Finding the strain along [1-100] under uniaxial stress at which BaTiO3 (P6_3/mmc) reaches a given volume per atom

Consider BaTiO3 (P6_3/mmc). Calculations with PBE in the unnamed plane-wave code are used to find the strain along [1-100] under uniaxial stress at which its volume per atom equals 13.546 Å³, to within 0.010 Å³. We are restricted to the settings -2, -1, 0, +1 and +2 %, and no other runs can be performed.

At 0 %, the starting point, the result is 13.468 Å³. So far the value is too low. Since stretching a crystal usually gives it more volume, the next setting should lie on the side that corrects this, and we therefore try +2 %, which gives 13.613 Å³. A straight line through the last two runs reaches the target at about +1.1 %. The nearest available setting is +1 %, and it gives 13.540 Å³. This falls within the tolerance, and with it the search ends after three runs in all.